The biaxial strain in the (001) plane at which BiIO (P4/nmm) attains a volume per atom of 24.87 Å³, within 0.03 Å³, is sought through calculations with r2SCAN+D3(BJ) in VASP. Results are available solely for -0.8, 0, +0.8 and +1.6 %.

The search starts at 0 %, with 24.51 Å³.

The value so far is too low. Since stretching a crystal usually gives it more volume, the next run uses +0.8 %, which gives 24.71 Å³.

A straight line through the last two runs reaches the target at about +1.44 %, and the nearest available setting, +1.6 %, gives 24.88 Å³.

As this lies within the tolerance, no further runs are needed. The search took three runs.